We search for the share of N replaced by As that sets the elastic constant C11 of ScAlIn4N6 (P3m1) to 91 GPa within 1 GPa. Each run uses PET-MAD-S 1.6 in UPET. Calculations are available only at 33.3, 66.7, 83.3 and 100 %.

The first run, at 83.3 %, gives 94 GPa. This value is too high. One run does not show the direction, so we try 66.7 %. It gives 103 GPa.

The step moved the value away from the target. A run at 100 %, on the opposite side, returns 91 GPa. It matches 91 GPa within the tolerance. The search ends after three runs.

The runs described above are collected below in the order performed.

| share replaced (%) | C11 (GPa) |
|---|---|
| 83.3 | 94 |
| 66.7 | 103 |
| 100 | 91 |